### The biaxial strain in the (111) plane needed for a chosen mean nearest-neighbour distance in CsSnBr3 (cubic perovskite)

Target: a mean nearest-neighbour distance of 3.1567 Å for CsSnBr3 (cubic perovskite), with a tolerance of 0.0010 Å. We vary the biaxial strain in the (111) plane and calculate each case with PET-MAD-S 1.6 in UPET 0.3.1. The settings we can actually compute are -1.2, 0, +1.2 and +2.4 %, and no others.

The first run, at -1.2 %, gives 3.1364 Å. The value so far is too low. Since stretching a crystal usually moves its atoms apart, the next setting to try is 0 %, and it gives 3.1533 Å. Right direction, too short a step. At +1.2 %, further on, we get 3.1546 Å. A linear estimate through the last two runs points to about +3.1 %. We run the nearest setting, +2.4 %, and obtain 3.1572 Å. 3.1572 Å at +2.4 % is close enough to 3.1567 Å, reached after four runs.

Laid out in one table, in the order they were done, the runs look like this:

\begin{tabular}{lr}
\hline
strain (\%) & mean nearest-neighbour distance (Å) \\
\hline
-1.2 & 3.1364 \\
0 & 3.1533 \\
1.2 & 3.1546 \\
2.4 & 3.1572 \\
\hline
\end{tabular}